Calculations with r2SCAN in VASP 6.6.1 determine at which pressure the lattice parameter a of LiNbSe3 (R-3c) reaches 6.74 Å within 0.01 Å. Runs exist for 0, 1, 2 and 4 GPa and for no other setting.

We start at 0 GPa, which gives 6.77 Å. As pressure usually shortens the lattice parameters and the result so far is too high, the search moves to 1 GPa, giving 6.74 Å. This lies within tolerance, so the search stops after two runs.